Dependence of the density of Ge2BiSb3Te8 (Cm) on pressure

The aim is the pressure that brings the density of Ge2BiSb3Te8 (Cm) to 7.12 g/cm³ within 0.03 g/cm³. The calculations use PBE in GPAW 26.7.0. Calculations are available only at 0, 1.5, 3 and 4.5 GPa.

A first run at 0 GPa returns 6.66 g/cm³. The value so far is too low. Since pressure raises the density, the next run used 3 GPa, which gave 7.12 g/cm³. This value falls within the tolerance, and no further runs are needed.